## Adjusting biaxial strain in the (100) plane to reach a target band gap in SnO2 (rutile)

The aim is to find the biaxial strain in the (100) plane at which the band gap of SnO2 (rutile) reaches 4.70 eV, within 0.03 eV, using r2SCAN0 calculations in the unnamed plane-wave code. At present, the calculations can be carried out at -3.6, -2.4, -1.2 and 0 % only.

Starting at 0 %, the calculation gives 4.38 eV.

Too low at the extreme setting means the remaining settings are all on one side. The next run uses -2.4 % and returns 4.70 eV.

Being within the tolerance, this result concludes the search.